The aim is to find the strain along [001] under uniaxial stress at which the mean nearest-neighbour distance of Ni3Cu3Sn2 (Pm) equals 2.5721 Å to within 0.0010 Å. Calculations were performed with PBE in CP2K. Within this data set, the setting takes the values -3, -2, -1 and 0 % only.

The search starts at -3 %, with a result of 2.5606 Å. It is known that stretching a crystal usually moves its atoms apart. As the value so far is too low, the next run used -2 % and yielded 2.5718 Å. This meets the target within the tolerance, so the search terminates.